The question here is which of 13 crystals of three elements has a volume per atom of 33.89 Å³, within 1.00 Å³. The volume per atom is calculated for one candidate at a time with PBE in the unnamed plane-wave code.

For all candidates the mean atomic mass is known in advance, as the following table shows.

| candidate | mean atomic mass (u) |
|---|---|
| Zn2Si3N3 (P-4m2) | 32.1 |
| NaSnS3 (R-3c) | 47.6 |
| Al3CoNi2 (P-3m1) | 42.9 |
| GaBTe3 (P4mm) | 92.7 |
| Al3RuGe2 (P4mm) | 54.5 |
| ScSn3Se (Pm-3m) | 96.0 |
| Cr2AlC (P6_3/mmc) | 35.7 |
| CdHg3Se4 (Amm2) | 128.8 |
| BaBe5H10 (Pm) | 12.0 |
| K3OsAs (P4mm) | 76.5 |
| K5AgS3 (P6/mmm) | 44.4 |
| TaRh3Si (Pm-3m) | 103.6 |
| ZrTi3C4 (P4/mmm) | 35.4 |

Earlier results for crystals of three elements indicate that a higher mean atomic mass mostly goes with a larger volume per atom, and the workflow uses this to choose among the candidates. Starting the search, Al3RuGe2 is calculated first and gives 16.85 Å³. With the last result too low, ScSn3Se is chosen next for its higher mean atomic mass of 96.0 u. Its calculation gives 34.44 Å³. This crystal is therefore the one the search was looking for, and the search ends after two runs.